## A search among crystals that contain mercury for a chosen bulk modulus

The task here is to find, among 11 crystals that contain mercury, a crystal whose bulk modulus is 32.98 GPa within 3.00 GPa. Each candidate is calculated in turn with PET-OMat-S in UPET. The following table gives the mean nearest-neighbour distance for each candidate. All values come from earlier calculations.

| candidate | structure | mean nearest-neighbour distance (Å) |
|---|---|---|
| Cd2HgSe2S | P3m1 | 2.64 |
| Ag2HgSnSe2S2 | C2 | 2.55 |
| Ni4HgGe | P-6m2 | 2.44 |
| Ni2HgSn | P6mm | 2.63 |
| Zn4Hg4SeS7 | P3m1 | 2.45 |
| Cd2Hg3Te4Se | Cm | 2.81 |
| Be2CdHgSe4 | P3m1 | 2.36 |
| Zn2HgTe3 | P3m1 | 2.71 |
| HgPSe2 | R-3m | 2.74 |
| NaGdInHg | P4/nmm | 3.22 |
| MgHgSe2 | P3m1 | 2.64 |

Among crystals that contain mercury, a larger mean nearest-neighbour distance mostly goes with a lower bulk modulus, as earlier results show. This tells us which candidates to try first.

The search opens with Zn2HgTe3, which gives 38.57 GPa. We are above the target, so a crystal with a larger mean nearest-neighbour distance comes next. For HgPSe2, with 2.74 Å, the value is 58.12 GPa. Here the rule of thumb fails, since HgPSe2 lies further from the target than before. Other factors besides the mean nearest-neighbour distance play a part, and the search continues. To bring the value down, the next candidate is Cd2Hg3Te4Se, with a larger mean nearest-neighbour distance, namely 2.81 Å. Its result is 34.13 GPa. This crystal therefore meets the target of 32.98 GPa within the tolerance, and the search ends after three runs.